The density of ZrAl2PbO6 (P4/mmm) as a function of pressure

At which pressure does the density of ZrAl2PbO6 (P4/mmm) reach 7.528 g/cm³, within 0.030 g/cm³? This is answered by calculations with PBEsol in GPAW 26.7.0. Runs can be carried out at 0, 4, 8, 12 and 16 GPa, and at no other setting.

At 0 GPa, the starting point, the result is 7.310 g/cm³. So far the value is too low. It is known that pressure raises the density. The search therefore moves to 8 GPa, with the result 7.574 g/cm³. The results at 0 GPa and 8 GPa bracket the target. A run at 4 GPa, between them, gives 7.446 g/cm³. The search ends without a match. Between the neighbouring settings 4 GPa and 8 GPa the result passes the target of 7.528 g/cm³, yet both results lie outside the tolerance. 8 GPa comes closest, at 7.574 g/cm³. Linear interpolation puts the target at about 6.6 GPa.